Here I looked for the pressure that gives Pt2SiGe (Pmn2_1) a volume per atom of 14.21 Å³, allowing a deviation of 0.06 Å³. All runs used PBEsol in VASP. Since the calculations can only be done at 0, 5, 10 and 20 GPa, the question really comes down to which of these settings gets closest.

Starting at 0 GPa, the value is 15.52 Å³. The current result is too high, and pressure lowers the volume per atom. Putting those two together, the next setting to try was 10 GPa. It gave 14.79 Å³. If the value changed linearly, the target would be reached near 17.9 GPa. So the next run is at 20 GPa, the nearest setting available, giving 14.23 Å³. That is within the tolerance, so the search stops here.